Search over pressure for a target lattice parameter a of NiPdPt2Si4 (Pm)

Runs with PET-MAD-S 1.6 in UPET 0.3.1 were carried out on NiPdPt2Si4 (Pm) to find the pressure that gives a lattice parameter a of 5.480 Å, within 0.004 Å. The choice of setting is confined to 0, 2, 4 and 8 GPa, as runs cannot be performed anywhere else.

A first run was made at 0 GPa, giving 5.503 Å.
Because pressure usually shortens the lattice parameters, a value that is too high indicates on which side the next setting should lie. The run is therefore made with 2 GPa. It gives 5.482 Å.
The value is accepted, since it falls within the tolerance of the target. The search ends after two runs.